### Screening crystals of space group P-62m for a set volume per atom

Which of 10 crystals of space group P-62m has a volume per atom of 12.883 Å³, within 0.300 Å³? We calculate the volume per atom with SevenNet-0 in SevenNet 0.13.0, one candidate at a time.

We already know the mean atomic mass of all candidates, as the following table shows.

```
candidate   mean atomic mass (u)
HfMnGe                     102.0
TiCoSi                      45.0
HfFePb                     147.2
Ca3Ag3As2P                  69.4
Ba3Sr2CaO6                  60.3
Ta3V7Ge6                    83.5
Zr6Ga2Pt                    98.0
NbN                         53.5
NiPdGe                      79.2
Hf5Cd                      167.5
```

For crystals of space group P-62m, earlier results point to a simple trend: the mean atomic mass and the volume per atom tend to rise together, so a higher mean atomic mass mostly means a larger volume per atom. That trend guides our choice.

1. Starting with Ba3Sr2CaO6, we find a volume per atom of 19.056 Å³.
2. The value lies above the target, so we turn to TiCoSi, whose mean atomic mass of 45.0 u is lower. It comes out at 12.986 Å³.

With that, this crystal meets the target of 12.883 Å³, and no further candidates need checking.